The task is to find the thickness of a film with (010) faces at which WP2 (Cmc2_1) has a mean nearest-neighbour distance of 2.2714 Å, within 0.0006 Å, using PBEsol in the unnamed plane-wave code. Calculations are available only at the following settings: 5.6, 11.1, 16.7 and 22.3 Å.

At 11.1 Å, the first run yields 2.2739 Å.

This is too high, and one run does not show which way to go. A second run at 16.7 Å gives 2.2714 Å. The target of 2.2714 Å is thus met within the tolerance, and the search stops here.